## Which of the crystals of space group I-4m2 has the wanted transverse speed of sound?

To find which of 13 crystals of space group I-4m2 has a transverse speed of sound of 1.35 km/s within 0.07 km/s, we run PET-OMat-S+D3(BJ) calculations in UPET 0.3.1, one candidate at a time. The mean atomic mass is already known for each candidate and is listed below.

| candidate | mean atomic mass (u) |
|---|---|
| Al5As2P3 | 37.8 |
| Zn5Te3Se2 | 86.8 |
| Al6GaAs7 | 54.0 |
| CdHg4Te5 | 155.3 |
| GaIn2N3 | 56.9 |
| MgCd2Te3 | 105.3 |
| GaIn2As3 | 87.4 |
| NbGaO4 | 37.8 |
| Zn3TeSe2 | 80.3 |
| Cs5SrCaP3 | 88.5 |
| Al5Sb2P3 | 47.1 |
| Al2InAs2N | 55.4 |
| ZnHg2Te3 | 141.6 |

Earlier work on crystals of space group I-4m2 suggests a helpful rule for them: where the mean atomic mass is higher, the transverse speed of sound is mostly lower. This guides the choice.

First up is GaIn2N3, which gives 3.12 km/s. The last result is too high, which points to a crystal with a higher mean atomic mass. For ZnHg2Te3, with 141.6 u, we get 1.44 km/s. A linear estimate from the last two results points to a mean atomic mass near 146.1 u. The nearest remaining candidate is CdHg4Te5, at 155.3 u, which yields 1.38 km/s. That settles it: this is the crystal the search set out to find.